The question here is which pressure brings the Fermi velocity of TiAl3 (I4/mmm) to 4.67 ×10⁵ m/s, within 0.01 ×10⁵ m/s. I ran LDA in Elk to find it. Before these calculations I relaxed the structures with PBEsol. The available runs cover 0, 1.5, 3 and 6 GPa and nothing in between.

The first run, at 1.5 GPa, gives 4.61 ×10⁵ m/s. The result lies below the target. I do not yet know which way to go, so I try 6 GPa, which gives 4.68 ×10⁵ m/s. This lies close enough to the target of 4.67 ×10⁵ m/s, and I stopped after two runs.